At which biaxial strain in the (001) plane does the minimum direct gap of AlB3As4 (P-43m) reach 0.69 eV, within 0.02 eV? I answer this with PBEsol calculations in ABINIT 10.8.3. Available settings: -4.5, -3, -1.5 and 0 %. Calculations at other settings are not possible.

The first run, at 0 %, gives 0.77 eV. My first run used the setting at one end of the range, and its result came out too high. That leaves only settings on one side, so I ran -1.5 % next, which gives 0.68 eV. This meets the target within the tolerance, which ends the search after two runs.